### Selecting the share of Sb replaced by Bi for a given mean nearest-neighbour distance in Sb2S3 (single layer)

At which share of Sb replaced by Bi does the mean nearest-neighbour distance of Sb2S3 (single layer) come to 2.608 Å, within a tolerance of 0.008 Å? Calculations with PET-MAD-S 1.6, carried out in UPET 0.3.1, are used to answer this. Runs were possible at 0, 25, 50, 75 and 100 % only, and the discussion below is confined to these settings.

Beginning at 25 %, the first run returns 2.527 Å. The result is too low. Since one run alone does not indicate the direction in which to proceed, a further calculation follows at 75 %, which yields 2.585 Å.

From the last two runs, a linear estimate gives about 95 %. Of the available settings, 100 % lies closest, and it yields 2.623 Å. The results for the adjacent settings 75 % and 100 % bracket the target of 2.608 Å, and no setting lies between them. Since neither result is within the tolerance, the search concludes without success. The best available setting is 100 %, which gives 2.623 Å, while linear interpolation places the target at about 90 %.